### Which biaxial strain in the (001) plane gives the wanted minimum direct gap for MgF2 (rutile)

Target: a minimum direct gap of 6.99 eV for MgF2 (rutile), within 0.01 eV. The setting to vary is the biaxial strain in the (001) plane. All runs use PBE in VASP 6.6.1. Settings are fixed in advance. They are -2, -1, 0, +1 and +2 %, and runs are possible at these only.

The opening run uses 0 %. It yields 6.85 eV. The value is too low. With only one run, the right direction is unclear. The second run, at +1 %, gives 6.78 eV. The last two runs suggest, on a straight line, a setting of about -2.0 %. The nearest available one is -2 %. At -2 %, the value is 6.99 eV. That is close enough to 6.99 eV. No further runs are needed.